## Screening crystals that contain indium by mean nearest-neighbour distance

Among 10 crystals that contain indium, the aim was to find one whose mean nearest-neighbour distance is 2.3875 Å, give or take 0.0400 Å. Each candidate was calculated in turn with r2SCAN, using the unnamed plane-wave code. We already have the mean atomic mass for all of them, as listed here.

```
candidate,structure,mean atomic mass (u)
Ga2InP3,I-4m2,57.86
In4NiAg,I422,104.31
Cs2InCuI6,Fm-3m,120.56
Al7In,P4/mmm,37.96
InTlPb2I6,Amm2,149.50
Ba2MgInGe2,Pmm2,93.17
V2InN,P6_3/mmc,57.68
La2Sc2Ga2InN7,Imm2,51.43
GaInO3,R-3c,46.51
AlGaIn2Sb3As,Cm,95.82
```

Earlier results for crystals that contain indium show that those with a higher mean atomic mass mostly have a larger mean nearest-neighbour distance, and I used that to guide the choice.

Cs2InCuI6 was calculated first and gave a mean nearest-neighbour distance of 3.1280 Å. Being above the target, this pointed towards a lower mean atomic mass, so I took Ga2InP3 next, with a mean atomic mass of 57.86 u, and got 2.4023 Å. This crystal fits the target, so no further candidates needed checking.